The aim was to find the share of As replaced by Sb that brings the volume per atom of AlAs (NiAs type) to 22.2 Å³, within 0.3 Å³. The calculations used OFR2 in VASP. Runs can be performed at 0, 33.3, 66.7, 83.3 and 100 %, and at no other setting.

The initial run at 100 % resulted in 23.1 Å³.

Starting at the limit of the range, the first run gave too high a value. The remaining settings all lie on one side of it. Of these, 66.7 % comes next. Its run gives 21.4 Å³.

A straight line through the last two runs reaches the target at about 82 %. The nearest available setting is 83.3 %, which gave 22.2 Å³.

This lies within the tolerance of the target value. No further runs are needed.

All runs are collected in the following table in chronological order.

| share replaced (%) | volume per atom (Å³) |
|---|---|
| 100 | 23.1 |
| 66.7 | 21.4 |
| 83.3 | 22.2 |